To find an effective electron mass of 0.25 mₑ within 0.03 mₑ among 11 crystals that contain antimony, candidates are calculated one at a time with PBE in CP2K.

Earlier calculations give the following values of minimum direct gap for the candidates.

| candidate | structure | minimum direct gap (eV) |
|---|---|---|
| Li3SbO4 | Pmn2_1 | 2.925 |
| BSbO3 | P2_1/m | 3.881 |
| K2NbSbO6 | Fm-3m | 1.421 |
| Ta3SbO10 | Pm | 1.658 |
| Al5Bi2Sb3 | R3m | 0.453 |
| VGaSb4S10 | Cm | 0.749 |
| Sb2As2Te5Se | Pm | 0.401 |
| ScSbO4 | Cmmm | 1.183 |
| Al2GaSbAs2 | Cm | 0.666 |
| LiSbS2 | P-3m1 | 1.157 |
| Al4SbAs3 | Pmm2 | 0.933 |

Since earlier results for crystals that contain antimony show that a larger minimum direct gap mostly goes with a larger effective electron mass, the choice follows this trend. First, Al2GaSbAs2 is calculated, giving 0.06 mₑ. The value falls short of the target, so K2NbSbO6, with a larger minimum direct gap of 1.421 eV, comes next and gives 0.32 mₑ. A straight line through the last two points gives a minimum direct gap of about 1.218 eV. We take ScSbO4, whose minimum direct gap of 1.183 eV is nearest among those left, and obtain 0.31 mₑ. Since the result is too high, we turn to a smaller minimum direct gap and take Al4SbAs3 (0.933 eV). It gives 0.16 mₑ. A linear estimate from the last two results places the target at a minimum direct gap of about 1.083 eV. The closest remaining candidate is LiSbS2, at 1.157 eV, which gives 0.24 mₑ. This result is within tolerance of the target, so this is the crystal sought.